Target minimum direct gap: a search among films with (100) faces

Among 15 films with (100) faces, we want one whose minimum direct gap is 1.22 eV, within 0.10 eV. The minimum direct gap is calculated for each candidate in turn, with LDA in the unnamed code. From earlier calculations, the candidates have the following values of mean nearest-neighbour distance:

| candidate | crystal structure | film | mean nearest-neighbour distance (Å) |
|---|---|---|---|
| ZrTi3O8(100) | Cmmm | 9.7 Å | 1.88 |
| Bi2SeO2(100) | I4/mmm | 7.7 Å | 2.29 |
| SiO2(100) | rutile | 8.4 Å | 1.72 |
| TiO2(100) | C2/m | 11.5 Å | 1.83 |
| Sc2SeS2(100) | I-4m2 | 7.5 Å | 2.45 |
| BaBiClO2(100) | Cmcm | 11.6 Å | 2.40 |
| ZrSi3O8(100) | Cmmm | 8.9 Å | 1.76 |
| SiGeN2O(100) | P2_1 | 14.3 Å | 1.67 |
| Al2GaInN4(100) | I-4 | 4.5 Å | 1.79 |
| Sr2ZrTiO6(100) | I4/m | 5.6 Å | 1.99 |
| GaIn3Te4(100) | I-42m | 8.2 Å | 2.81 |
| Sr2HfSnO6(100) | I4/m | 5.6 Å | 2.06 |
| Te5Se(100) | C2 | 11.8 Å | 2.72 |
| Cs2TiIBrCl4(100) | I4mm | 14.8 Å | 2.63 |
| Si2Ge3C(100) | Imm2 | 3.6 Å | 1.99 |

Earlier results for films with (100) faces show that a larger mean nearest-neighbour distance mostly goes with a smaller minimum direct gap. We use that to guide the choice.

We start with SiGeN2O(100). Its minimum direct gap is 3.25 eV. Too high. Next is Bi2SeO2(100), whose mean nearest-neighbour distance is larger at 2.29 Å, and it gives 1.54 eV. Linear estimate from the last two results: a mean nearest-neighbour distance of about 2.41 Å. Among the candidates left, BaBiClO2(100) is closest (2.40 Å) and gives 1.81 eV. Against the rule of thumb, BaBiClO2(100) ends up further from the target. Mean nearest-neighbour distance is only part of the picture, so the search goes on. Since the value is too high, we try Cs2TiIBrCl4(100), which has a larger mean nearest-neighbour distance of 2.63 Å. Result: 1.29 eV. This is the crystal we were looking for, so the search stops after four runs.